Determining the biaxial strain in the (001) plane needed for a given band gap of VCoSi (half-Heusler)

Here the aim is to adjust the biaxial strain in the (001) plane until the band gap of VCoSi (half-Heusler) comes within 0.01 eV of 0.45 eV. Each run is a calculation with LDA in GPAW. The available settings are limited to 0, +1, +2 and +3 %, and the answer must be sought among these.

We begin at 0 % and obtain 0.51 eV. Since the first run sat at the edge of the available settings and its value was too high, the remaining settings all lie on one side. Of these, +2 % is tried next and gives 0.40 eV. The last two runs define a straight line, which crosses the target at approximately +1.1 %. At the nearest available setting, +1 %, we obtain 0.45 eV. This lies within the tolerance, and we stop the search at this point.